The aim is to find, among 12 films that contain selenium, one with an electron affinity of 3.935 eV, to within 0.050 eV. The electron affinity is calculated with PBEsol in GPAW, one candidate at a time. Below is the band gap of each candidate, taken from earlier calculations.

```
candidate          crystal structure                    film  band gap (eV)
Ge4Sn2Te3Se3(010)                 Cm                  18.8 Å           0.30
Cd3Te2Se(010)                   Imm2                   6.7 Å           1.49
Zn3TeSeS(11-20)                 P3m1                   8.1 Å           1.87
Pb4TeSe2S(100)                I4/mmm                   6.2 Å           1.05
Hg2TeSe(110)                  Pmc2_1                   3.9 Å           0.95
BiSbSe3(010)                      Cc                  11.2 Å           0.86
K3Se2Cl3O7(010)                    –  8 Å, Se at the surface           2.39
MnCdTeSe(11-20)                  R3m                   8.7 Å           0.26
Hf3Se2O4(101)                      –  9 Å, Se at the surface           1.31
LiInSe2(110)                   I-42d                   6.3 Å           1.82
CsKSe(110)              half-Heusler                   8.5 Å           1.61
Zn5Te4Se(100)                   Imm2                   8.5 Å           1.84
```

The choice is guided by earlier results for films that contain selenium: where the band gap is larger, the electron affinity is mostly smaller.

First comes Hg2TeSe(110). Its electron affinity is 4.211 eV.

Above target. Next is Hf3Se2O4(101), whose band gap is larger, at 1.31 eV. It returns 4.524 eV.

Hf3Se2O4(101) runs against the expected trend and moves away from the target. Other factors besides the band gap play a part. The search continues. As the value is above the target, LiInSe2(110) is chosen next for its larger band gap of 1.82 eV. It yields 3.934 eV.

Close enough to 3.935 eV, so this crystal is the one looked for.